A crystal with a given maximum zone-centre phonon frequency without LO shift among crystals that contain selenium

Target: a maximum zone-centre phonon frequency without LO shift of 293 cm⁻¹, within 10 cm⁻¹. Candidates: 10 crystals that contain selenium. Each is calculated with r2SCAN in the unnamed code, one at a time.

The table below lists the mean nearest-neighbour distance of each candidate from earlier calculations.

| candidate | structure | mean nearest-neighbour distance (Å) |
|---|---|---|
| ZnCdSe2 | Pmn2_1 | 2.501 |
| ZrZnCu2Se4 | I-42m | 2.446 |
| ZrSe2 | P4_2/nmc | 2.680 |
| GeSe2 | I-42d | 2.372 |
| Zn3Cd3Se2S4 | P3m1 | 2.432 |
| MgSeO4 | Cmcm | 1.703 |
| In2CuAsSe2 | I-4m2 | 2.530 |
| GaPSe2S2 | C2 | 2.152 |
| LiInSe2 | I-42d | 2.566 |
| Zn2TeSe | P3m1 | 2.506 |

Earlier results for crystals that contain selenium show that those with a larger mean nearest-neighbour distance mostly have a lower maximum zone-centre phonon frequency without LO shift. This guides the choice. The search begins with In2CuAsSe2. The calculated maximum zone-centre phonon frequency without LO shift is 221 cm⁻¹. Too low. Next is ZrZnCu2Se4, whose mean nearest-neighbour distance is smaller at 2.446 Å. The result is 262 cm⁻¹. A straight line through the last two results puts the target at a mean nearest-neighbour distance of about 2.382 Å. Of those left, GeSe2 is nearest, with 2.372 Å. It gives 294 cm⁻¹. This is the crystal sought. The search ends after three runs.